Calculations with PBEsol in the unnamed code were used to find the strain along [0001] under uniaxial stress giving HfTiCN (R3m) a density of 9.69 g/cm³, within 0.02 g/cm³. Runs were possible only at the following settings: -1.5, 0, +1.5 and +3 %.

At 0 %, the first run gave 9.74 g/cm³. The result up to this point was too high, and stretching a crystal usually lowers its density. The search therefore went on with +3 %, which gave 9.58 g/cm³. From the last two runs, a linear estimate pointed to about +0.9 %. At +1.5 %, the nearest setting available, the result was 9.66 g/cm³. The search ended without a match. The settings 0 % and +1.5 % are neighbours, and their results bracketed 9.69 g/cm³, yet both fell outside the tolerance. The nearest was +1.5 %, at 9.66 g/cm³. Linear interpolation between them placed the target at about +0.9 %.